### Search over strain along [010] under uniaxial stress for a target uniaxial stress in CrWN2 (Pmm2)

Calculations with r2SCAN in VASP 6.6.1 serve to locate the strain along [010] under uniaxial stress at which CrWN2 (Pmm2) reaches a uniaxial stress of -7.307 GPa, within 1.000 GPa. Runs are possible at -2, -1, +1 and +2 % only, so the answer has to be one of these settings.

Starting at +2 %, the calculation gives 11.794 GPa. It is known that more stretching needs more tensile stress. With the current value too high, this points to -1 %, and the result there is -6.794 GPa. This is within the tolerance, and the search ends after two runs.